**Elastic constant C12 search among crystals that contain bismuth**

Goal: an elastic constant C12 of 127 GPa, within 1 GPa, among 8 crystals that contain bismuth. Method HSE06, program VASP, one crystal per run.

Earlier calculations give the following volume per atom for the candidates.

| candidate | volume per atom (Å³) |
|---|---|
| GaBiTeO6 (P312) | 12.822 |
| YBiO3 (P-3m1) | 14.346 |
| GaBiSeO6 (P312) | 11.982 |
| GaWBiO6 (P312) | 12.716 |
| NaBeBi (P6_3/mmc) | 24.695 |
| NbRuBi (half-Heusler) | 20.157 |
| Bi2O3 (P-3m1) | 15.207 |
| GaBiSO6 (P312) | 11.185 |

Among crystals that contain bismuth, those with a larger volume per atom have mostly had a lower elastic constant C12 in earlier results, so the search uses volume per atom as a guide.

Began with GaBiSeO6, which gives 138 GPa. Above target, so larger volume per atom next: GaBiTeO6, volume per atom 12.822 Å³, gives 131 GPa. Too high, so the search moves to a larger volume per atom. YBiO3, with 14.346 Å³, gives 141 GPa. Against the heuristic: YBiO3 is further from the target. Volume per atom is not all that counts. Continuing. To bring the result down, a crystal with a larger volume per atom is chosen, namely NbRuBi at 20.157 Å³, and it yields 127 GPa. This crystal fits. No further candidates checked.